## Adjusting the strain along [001] under uniaxial stress to set the band gap of CdP4 (P2_1/c)

To determine at which strain along [001] under uniaxial stress the band gap of CdP4 (P2_1/c) comes to 0.33 eV (within 0.01 eV), we performed a series of PBE calculations with PySCF. The crystal structures used in these calculations had previously been relaxed at the PBEsol level. Runs can be carried out only at 0, +0.75, +1.5 and +2.25 %, with no intermediate settings.

Starting at 0 %, we obtain 0.19 eV. With the first run placed at one end of the range of settings and its result too low, all remaining candidates lie on a single side. Among them, +1.5 % comes next, and it gives 0.29 eV.

According to a linear estimate from the last two runs, the target is reached at about +2.10 %. At +2.25 %, the closest available setting, we find 0.33 eV. With this result inside the tolerance, the search stops, having taken three runs in total.

All runs described above are summarised below, listed in the sequence in which they were performed.

```
strain (%)  band gap (eV)
0                    0.19
1.5                  0.29
2.25                 0.33
```